**Adjustment of thickness of a film with (001) faces to obtain a given mean nearest-neighbour distance in GeO2 (I4_1/amd)**

At which thickness of a film with (001) faces does the mean nearest-neighbour distance of GeO2 (I4_1/amd) come to 1.893 Å, within a tolerance of 0.001 Å? This is established through calculations with PBEsol using Quantum ESPRESSO. Only the settings 4.6, 6.8, 9.1 and 11.4 Å are accessible to calculation.

The first run, at 9.1 Å, gives 1.887 Å.

The value falls short of the target, but one run gives no indication of the direction to take. A second run at 6.8 Å gives 1.893 Å. With this result the target of 1.893 Å is met within the tolerance, and the search is complete.